The task is to determine the pressure at which the density of YNbO4 (Cmmm) reaches 5.342 g/cm³, within 0.006 g/cm³. This is addressed by calculations with LDA in SIESTA 5.4.2. Calculations are available only at the following settings: 0, 1.5, 3 and 4.5 GPa.

At 0 GPa, the initial run gives 5.303 g/cm³. At this stage the result is too low. It is known that pressure raises the density. The search therefore moves to 1.5 GPa, where the value is 5.343 g/cm³.

This is within the tolerance of the target, and the search ends. For reference, interpolation between the runs gives about 1.46 GPa as the setting for exactly 5.342 g/cm³.